## Finding the pressure that gives LuF3 (P-3m1) a wanted band gap

Our aim is to tune the pressure until the band gap of LuF3 (P-3m1) equals 8.78 eV within 0.02 eV, with every step computed using r2SCAN+D4 in VASP. Runs can be made at 0, 4, 8 and 12 GPa, but not at values in between or beyond these.

The search opens with a run at 0 GPa, and the result is 8.39 eV. With the first setting at the end of the range giving a value that is too low, there is only one direction left in which to look. The search therefore continues with 8 GPa, which yields 8.68 eV. Drawing a straight line through the two latest results, we expect the target near 10.8 GPa. We therefore run at 12 GPa, the closest setting available, and obtain 8.79 eV. This lies within the tolerance of the target, so the search ends here.